Which of 12 crystals of space group P-3m1 has an effective electron mass of 0.81 mₑ, within 0.08 mₑ? We answer this by calculating candidates one by one with r2SCAN in VASP. The table below lists the band gap of each candidate, taken from earlier calculations.

```
candidate   band gap (eV)
Sr3HfTi2O9          2.677
GdInO3              1.852
Sb2O3               0.627
Cs3As2I9            1.543
RbKZrF6             7.450
ScIn2N3             1.620
Ba3Hf2TiO9          3.096
RbAgCl2             3.075
Hf2TiO6             2.260
BaSrCd4As4          0.654
Mg2CdN2             0.914
Zr2HfO6             3.949
```

Earlier results for crystals of space group P-3m1 show that those with a larger band gap mostly have a larger effective electron mass. This guides the choice of the next candidate.

The first candidate is Sr3HfTi2O9, and its effective electron mass comes out as 0.66 mₑ.

That falls short, so a crystal with a larger band gap is next. For RbAgCl2, with a band gap of 3.075 eV, we find 0.38 mₑ.

Here the rule of thumb fails: RbAgCl2 lies further from the target, which shows that the band gap is not the only factor. Since the result is too low, we move to Zr2HfO6, whose band gap of 3.949 eV is larger. Its result is 0.94 mₑ.

The last two results, taken along a straight line, point to a band gap of about 3.746 eV. Among those left, Ba3Hf2TiO9 with 3.096 eV is nearest, and it gives 0.77 mₑ.

The result agrees with 0.81 mₑ within the tolerance, so this is the crystal that was sought.